## Reaching a wanted mean nearest-neighbour distance in SnSiO4 (Cmmm): a scan of the shear strain between [100] and [001]

Calculations with rigid-ion Morse in LAMMPS 22 Jul 2025 are used to find the shear strain between [100] and [001] at which SnSiO4 (Cmmm) has a mean nearest-neighbour distance of 1.839 Å, to within 0.001 Å. At settings other than 0, +1.8, +3.6 and +5.4 %, no runs could be done.

At 0 %, the first calculation gives 1.842 Å. With the first run at the limit of the range and its value too high, only the settings on the far side were left to try. +3.6 % came next and gave 1.836 Å.

The last two runs give a linear estimate of about +1.8 %. The nearest setting to this is +1.8 %, where the result is 1.839 Å. With 1.839 Å at +1.8 %, the target is met after three runs.